Goal: find the pressure at which Fe4Te3S (I4mm) has a lattice parameter a of 4.9600 Å within 0.0080 Å, using PBE+D3(BJ) calculations in GPAW. Sampling is restricted to 0, 3, 6 and 12 GPa, with nothing in between.

Starting at 0 GPa yields 5.0393 Å. Next is 3 GPa, chosen because pressure usually shortens the lattice parameters and the value so far is too high. It gives 4.9949 Å. A straight line through the last two runs reaches the target at about 5.4 GPa. The nearest available setting, 6 GPa, gives 4.9554 Å. The target of 4.9600 Å is met within the tolerance, and the search is complete after three runs.